Tuning the in-plane stress of Y2MnCrO6 (P-6m2) through the biaxial strain in the (10-10) plane

The aim is to find the biaxial strain in the (10-10) plane at which the in-plane stress of Y2MnCrO6 (P-6m2) reaches 4.61 GPa, within 0.50 GPa. Calculations with MACE-MPA-0 in MACE 0.3.16 are used to answer this. Runs can be performed at -2.4, -1.2, +1.2 and +2.4 %, and at no settings in between.

At −2.4 %, the first calculation gives a value of −5.78 GPa. At this point the result is too low. It is known that more stretching needs more tensile stress. This points the search toward −1.2 %, where the value is −2.76 GPa.

According to a straight line through the previous two runs, the target lies at about +1.7 %. At +1.2 %, the setting closest to this, the calculation gives 2.47 GPa. A linear estimate from the last two results places the target near +2.2 %, so the next run is at +2.4 %, the closest available setting. It yields 4.74 GPa. This is within the tolerance of the target, so the search ends here.